### Screening crystals of four elements by effective hole mass

Which of 15 crystals of four elements reaches an effective hole mass of 0.528 mₑ, within 0.080 mₑ? We answer this with PBEsol in VASP 6.6.1, calculating one candidate at a time.

From earlier calculations, the band gap of every candidate is known:

| candidate | band gap (eV) |
|---|---|
| Zr2HfTiO8 (I-4) | 3.37 |
| TiSiPb2O6 (Fm-3m) | 1.70 |
| Mg6SbPN2 (P4/mmm) | 1.16 |
| Na3Y2InS6 (C2/m) | 1.86 |
| NbTl3Se2S2 (Fmm2) | 1.52 |
| ZnGa4As4S (R3m) | 0.50 |
| Sc2Cd3SnO8 (Cm) | 1.03 |
| La2ZrPbO6 (R32) | 1.77 |
| Cs2Pb2Br5Cl (I4/mmm) | 1.45 |
| Mg6ZnCdO8 (Cm) | 2.07 |
| ZrSnPb2O6 (I4mm) | 2.31 |
| Cs2BaSnI6 (P4/m) | 1.51 |
| SiGeSnSe6 (P2) | 0.32 |
| Sc2AlInSe6 (R3) | 0.68 |
| Na4MgZn3As4 (I-42m) | 0.48 |

For crystals of four elements, earlier results link a larger band gap to a larger effective hole mass in most cases, and the choice of the next candidate follows this trend.

1. Cs2Pb2Br5Cl comes first and gives an effective hole mass of 0.141 mₑ.
2. The result falls short of the target. We pick La2ZrPbO6, with a larger band gap of 1.77 eV, and obtain 2.094 mₑ.
3. From a straight line through the last two points, the target lies at a band gap near 1.51 eV. The nearest remaining crystal, Cs2BaSnI6 at 1.51 eV, returns 0.394 mₑ.
4. The last two results, joined by a straight line, point to a band gap of about 1.53 eV. Of the candidates left, NbTl3Se2S2 lies closest with 1.52 eV. It gives 0.485 mₑ.

The result falls within the tolerance of the target, so this crystal is the one sought, found after four runs.